The task is to find, among 12 crystals of space group C2/m, a crystal whose minimum direct gap is 0.9 eV to within 0.2 eV. The minimum direct gap is computed with RPBE in GPAW, one crystal after another. Keep in mind that the geometries come from a PBE relaxation carried out beforehand. As a guide we use the mean atomic mass, known for all candidates and listed below.

```
candidate     mean atomic mass (u)
Sc2Ge3Te3Se3                 84.32
Sr2TiSnO6                    43.78
AlIn2Cu3O6                   45.27
AlInO3                       37.96
Ba2LaNbS6                    69.88
Zr2HfTiS8                    55.44
ScAlN2                       24.99
Lu2Si2O7                     47.10
Sc2Si2O7                     23.46
Y2Si2O7                      31.45
Mn4HgO8                      42.18
YAl3O6                       26.58
```

Among crystals of space group C2/m, a higher mean atomic mass has so far mostly gone with a smaller minimum direct gap. This guides the choice of the next candidate. Starting with Sc2Ge3Te3Se3, we find a minimum direct gap of 0.6 eV. As the value falls short of the target, the next candidate is chosen with a lower mean atomic mass. This is Ba2LaNbS6 (69.88 u), which yields 0.8 eV. So this is the crystal we were looking for.